For Zn3CdSeS3 (Cm), we look for the biaxial strain in the (001) plane at which the mean nearest-neighbour distance comes to 2.374 Å, allowing a deviation of 0.001 Å. Each run uses r2SCAN in the unnamed code. Calculations are available only at the following settings: -0.8, 0, +0.8 and +1.6 %.

We begin at 0 % and obtain 2.369 Å. So far the result is too low. We know that stretching a crystal usually moves its atoms apart. Following that, the next run uses +1.6 % and yields 2.380 Å. A straight line through the last two runs reaches the target at about +0.73 %. The nearest available setting is +0.8 %, which gives 2.375 Å. With this result inside the tolerance, the search ends after three runs.

Gathered in one place, the runs of this exercise are listed below in the sequence in which they were made.

| strain (%) | mean nearest-neighbour distance (Å) |
|---|---|
| 0 | 2.369 |
| 1.6 | 2.380 |
| 0.8 | 2.375 |